The aim is to find the strain along [001] under uniaxial stress at which the mean nearest-neighbour distance of Na2Se (antifluorite) reaches 2.924 Å, within 0.001 Å. This is determined from MS2 calculations in GPAW 26.7.0. Results can be obtained for -2, -1, 0, +1 and +2 %, and for no setting in between or beyond.

At +2 %, the first calculation gives 2.939 Å. The last result is too high. Given that stretching a crystal usually moves its atoms apart, the search moves to 0 %. This setting yields 2.929 Å.

The last two runs define a straight line that meets the target at about −1.0 %. Running at the nearest available setting, −1 %, gives 2.924 Å. This meets the target within the tolerance. The search ends after three runs.